Of 12 crystals that contain lead, which reaches a band gap of 0.6 eV, within 0.1 eV? Calculations with HSE06 in VASP answer this, one candidate at a time. Geometries come from a prior relaxation with r2SCAN+rVV10. Each candidate is listed with its known mean atomic mass:

| candidate | structure | mean atomic mass (u) |
|---|---|---|
| ScPbPI2 | P-6m2 | 107 |
| GePb5O8 | P-1 | 88 |
| LaPbPI2 | P-6m2 | 126 |
| Sn5PbO8 | P-1 | 66 |
| Pb2SeS | P4mm | 131 |
| TaPb2BiO6 | Pmm2 | 90 |
| PbS | Cmcm | 120 |
| HgPbSe2 | P-6m2 | 141 |
| PbO | zinc blende | 112 |
| ScPbAsBr2 | P-6m2 | 97 |
| SnPb3O6 | R3 | 84 |
| CdPbS2 | P-6m2 | 96 |

Earlier results for crystals that contain lead show that a higher mean atomic mass mostly goes with a smaller band gap. This guides the choice of candidates. The search starts with HgPbSe2, which gives 0.0 eV. The value lies below the target, so LaPbPI2 is chosen for its lower mean atomic mass, 126 u. It yields 0.5 eV. This is within the tolerance, and the search stops at this crystal after two runs.